**Finding the share of Sc replaced by Al that gives Sc5InN6 (C2/m) a chosen formation energy**

We want to know at which share of Sc replaced by Al the formation energy of Sc5InN6 (C2/m) reaches −1.10 eV/atom, within 0.04 eV/atom. We answer this with r2SCAN calculations in VASP 6.6.1. Runs are available at 0, 40, 60, 80 and 100 % and at no other settings.

At 40 %, the starting point, the calculation yields −1.46 eV/atom. The result is lower than wanted. Which way to move is not yet known from one run, so the next calculation is at 0 %. It gives −1.82 eV/atom. The linear estimate from the last two runs is about 80 %. The nearest setting we can use is 80 %, and it gives −1.21 eV/atom. Drawing a straight line through the last two points puts the target near 94 %. We run the closest available setting, 100 %, and obtain −1.11 eV/atom. The result is close enough to the target of −1.10 eV/atom, and no further runs are needed.